Here's the question. At what share of N replaced by C does the lattice parameter b of Zr3HfN4 (Cmmm) reach 9.2168 Å, within 0.0100 Å? We answer it with PBE calculations in Quantum ESPRESSO. Runs are possible at 0, 25, 50, 75 and 100 %. That's the full list.

First run: 0 %. Result: 9.1695 Å.

The first run used the extreme setting. Its value came out too low. That leaves one direction. We try 25 % and get 9.2214 Å.

Close enough to 9.2168 Å. We can stop.

For exactly 9.2168 Å, interpolation between the runs gives about 22.8 %.